We want to find the biaxial strain in the (11-20) plane at which BaSrO2 (R-3m) has a band gap of 2.43 eV, give or take 0.02 eV. To find it, we run PBEsol calculations in Quantum ESPRESSO. The available settings are limited to -3.6, -2.4, -1.2 and 0 %.

Starting at 0 %, the result is 2.51 eV.

The value from the first run, made at one end of the range of settings, is too high. The remaining candidates all lie on one side of it. Taking -2.4 % next, we get 2.33 eV.

A straight line through the last two runs reaches the target at about -1.1 %. The nearest setting available is -1.2 %, which gives 2.44 eV.

This is close enough to the target, and no further runs are needed.